### Which of the crystals that contain silicon has the wanted minimum direct gap?

The task is to find, among 10 crystals that contain silicon, a crystal whose minimum direct gap is 2.6 eV to within 0.1 eV. I run PBEsol calculations in VASP 6.6.1 for one candidate after another. Earlier calculations give the mean nearest-neighbour distance of each candidate, listed in the table below.

| candidate | mean nearest-neighbour distance (Å) |
|---|---|
| ZnSiO3 (R-3) | 1.819 |
| Hf2SiPbO8 (I-4m2) | 1.879 |
| Hg4SiS6 (Cc) | 2.340 |
| AlSiP3 (Pnma) | 2.258 |
| ZrSi2GeO8 (C2) | 1.665 |
| Si2As2O (Cmc2_1) | 1.944 |
| Zr3SiO8 (P2/m) | 1.956 |
| SiCO4 (P6_3) | 1.414 |
| Mg4ZrSi2SnN8 (P1) | 1.868 |
| SiGe2PbO8 (P3m1) | 1.700 |

For crystals that contain silicon, earlier results suggest that the minimum direct gap is mostly smaller where the mean nearest-neighbour distance is larger. I let this guide the search.

1. First I calculate AlSiP3, which gives 1.2 eV.
2. Too low, so the next candidate should have a smaller mean nearest-neighbour distance. I pick Zr3SiO8, with 1.956 Å, which gives 2.6 eV.

So this is the crystal the search was after, and I stop here.